Progress on a search of crystals of three elements by effective electron mass

The question is which of 13 crystals of three elements has an effective electron mass of 0.37 mₑ, within 0.02 mₑ. We calculate the effective electron mass with LDA in FLEUR, one candidate at a time. Before these calculations, the structures had already been relaxed with PBE. The table below lists the band gap of each candidate, taken from earlier calculations.

| candidate | structure | band gap (eV) |
|---|---|---|
| Zn3HgS4 | P3m1 | 0.574 |
| Pb2SeS | R3m | 0.576 |
| LuAlO3 | R3c | 4.846 |
| GaBAs2 | P-4m2 | 0.329 |
| KBiO2 | R-3m | 0.866 |
| HfPbO3 | cubic perovskite | 2.277 |
| LuYO3 | R-3c | 2.953 |
| Zn2TeS | P-4m2 | 0.686 |
| Al3SbAs2 | P3m1 | 0.423 |
| Mg2PI | P3m1 | 1.859 |
| Al2SbAs | P-4m2 | 0.582 |
| BaSrF4 | R-3m | 6.162 |
| ZnHg2Te3 | C2 | 0.527 |

Among crystals of three elements, a larger band gap has mostly gone together with a larger effective electron mass in earlier results. That trend helps decide which candidate to try next.

A first run for ZnHg2Te3 yields 0.22 mₑ. Since the value is too low, we picked HfPbO3, which has a larger band gap of 2.277 eV. The result is 0.27 mₑ. A straight line through the last two results puts the target at a band gap of about 5.777 eV. Of the remaining candidates, BaSrF4 (6.162 eV) comes nearest, and it gives 0.49 mₑ. That is too high, so the next candidate should have a smaller band gap. We chose LuAlO3, whose band gap is 4.846 eV, and it gives 0.37 mₑ. That matches the target of 0.37 mₑ within the tolerance, and the search ends after four runs.